**Finding the biaxial strain in the (010) plane at which GaAl3N4 (Pm) reaches a target volume per atom**

The goal is a volume per atom of 10.53 Å³ for GaAl3N4 (Pm), within 0.03 Å³, by adjusting the biaxial strain in the (010) plane. The runs below were done with PBEsol in VASP. Only the following settings can be run: -2, -1, 0, +1 and +2 %.

The first run, at 0 %, gives 10.69 Å³.

The value so far is too high. Since stretching a crystal usually gives it more volume, the next setting to try is -1 %, which gives 10.55 Å³. That counts as a match for the target, and the search is finished after two runs.